For KNbO3 (P4mm), the shear strain between [110] and [001] was varied to bring the minimum direct gap to 2.94 eV, within 0.02 eV. Each run was an LDA (VWN) calculation in FLEUR. All crystals had first been relaxed with HSE06, and these structures were then used for the calculations. Calculations could be done only for the settings 0, +1.8, +3.6 and +5.4 %, and no values between or beyond these were available.

At 0 %, the first calculation gave 2.47 eV.

The value from the first run was too low, and that run had been made at one end of the range of settings. This left only settings on one side, and of these +3.6 % was run next, giving 2.94 eV.

The result was within the tolerance, and the search ended here after two runs.